## Surface energy of films with (010) faces: selection of a candidate

Among 10 films with (010) faces, one with a surface energy of 0.806 J/m² within 0.030 J/m² is sought. Each candidate is calculated separately using LDA in CP2K. The following table gives the mean nearest-neighbour distance of every candidate. These values come from earlier calculations.

| candidate | crystal structure | film | mean nearest-neighbour distance (Å) |
|---|---|---|---|
| SnS(010) | Pnma | 6.0 Å | 2.460 |
| Ga3As2P(010) | Imm2 | 5.9 Å | 2.377 |
| AlIn2SbP2(010) | Imm2 | 6.4 Å | 2.511 |
| In2IBr(010) | Amm2 | 9.3 Å | 3.011 |
| TiO2(010) | Pbca | 13.9 Å | 1.850 |
| Ni2SiGe(010) | P2_1/m | 8.4 Å | 2.242 |
| BiSbTe2S(010) | Pm | 10.5 Å | 2.715 |
| Al2In2BAs5(010) | Cm | 6.0 Å | 2.318 |
| Mg3Zn2O5(010) | Immm | 6.4 Å | 2.093 |
| NiSb2(010) | Pnnm | 6.4 Å | 2.482 |

For films with (010) faces, earlier results indicate that the surface energy is mostly lower when the mean nearest-neighbour distance is larger. This rule guided the next choice.

Ni2SiGe(010) is calculated first. Its surface energy is 2.101 J/m². The value is above the target, and BiSbTe2S(010), with a larger mean nearest-neighbour distance of 2.715 Å, is tried next. It gives 0.484 J/m². A straight line through the last two results puts the target at a mean nearest-neighbour distance of about 2.621 Å. Of the crystals left, AlIn2SbP2(010) comes nearest, at 2.511 Å, and gives 0.795 J/m². This is the crystal being searched for, and the search ends after three runs.